The search covers 10 crystals that contain oxygen, looking for a maximum zone-centre phonon frequency without LO shift of 979.9 cm⁻¹ within 20.0 cm⁻¹, and each candidate is calculated individually with PET-OMat-S+D3(BJ) in UPET. The mean atomic mass is already known for every candidate and is listed below.

| candidate | structure | mean atomic mass (u) |
|---|---|---|
| LaTaO4 | R-3m | 64 |
| Na2SnTeO6 | R-3 | 39 |
| SbBrO | Pnma | 73 |
| GaCuO2 | R-3m | 41 |
| In2O3 | R3m | 56 |
| TaSbO5 | I4mm | 55 |
| Na2SbNO6 | R32 | 28 |
| PbTiO3 | cubic perovskite | 61 |
| Na2MoSnO6 | R-3 | 36 |
| SnSiO4 | Cmmm | 35 |

Among crystals that contain oxygen, earlier results indicate that a higher mean atomic mass usually goes with a lower maximum zone-centre phonon frequency without LO shift. That trend is used to guide the search.

First up is In2O3, with a result of 585.5 cm⁻¹. The value falls short, so the next choice is SnSiO4, whose mean atomic mass of 35 u is lower. Its result is 816.0 cm⁻¹. That is too low, so the next candidate should have a mean atomic mass that is lower: Na2SbNO6, with 28 u. It gives 1330.7 cm⁻¹. Unfortunately this one ends without a hit. Every result so far, read together with the rule that steered the search, points to a mean atomic mass between 28 u and 35 u, and none of the candidates we haven't tried yet lies in that range. For the record, SnSiO4 came closest to 979.9 cm⁻¹ with 816.0 cm⁻¹.